Question: which of 15 crystals that contain silicon reaches an effective hole mass of 1.189 mₑ, to within 0.060 mₑ? Candidates are run one after another with LDA in CP2K. From earlier calculations, the candidates have the following values of minimum direct gap:

```
candidate	structure	minimum direct gap (eV)
Si11Ge	P-4m2	0.589
CaSiAs2	I-42d	1.243
TiSiO4	Cmmm	0.961
SiSnC3	R3m	0.761
MgSiF6	P4/mmm	2.002
Mg2SiGeN4	Pc	3.923
TiSiC2	P3m1	0.947
SiPbC2	P3m1	1.740
SiGe	P-6m2	0.660
TiSiS4	P-4m2	1.058
SiC3	P-4m2	1.869
CdSiH2O4	Pm	2.742
MgSiAs2	Pna2_1	1.668
TiSiC2	R3m	1.323
Si7SnC8	Pm	1.743
```

The choice is guided by earlier results for crystals that contain silicon, where the effective hole mass is mostly larger when the minimum direct gap is larger.

The search begins with SiSnC3, at 0.455 mₑ. Since that is too low, we pick Si7SnC8, whose minimum direct gap is larger at 1.743 eV. Its result is 0.695 mₑ. Drawing a straight line through the last two points, the target should sit near a minimum direct gap of 3.764 eV. Mg2SiGeN4 is nearest among those left, with 3.923 eV, and comes out at 1.422 mₑ. Too high. We move to a smaller minimum direct gap and try CdSiH2O4 (2.742 eV), which gives 1.208 mₑ. The search ends with CdSiH2O4, at 1.208 mₑ, which meets the target of 1.189 mₑ.